### GaP (zinc blende): finding the strain along [001] under uniaxial stress that gives the wanted volume per atom

We look for the strain along [001] under uniaxial stress at which the volume per atom of GaP (zinc blende) reaches 20.624 Å³, within 0.006 Å³, and answer this with PBE+D3(BJ) calculations in GPAW 26.7.0. At present the workflow accepts just the settings -0.5, 0, +0.5 and +1 %.

We begin with a run at 0 %, which gives 20.660 Å³. The last run leaves the value too high. It is known that stretching a crystal usually gives it more volume. Accordingly, the next run takes -0.5 %, giving 20.624 Å³. This lies within the tolerance, and the search closes after two runs.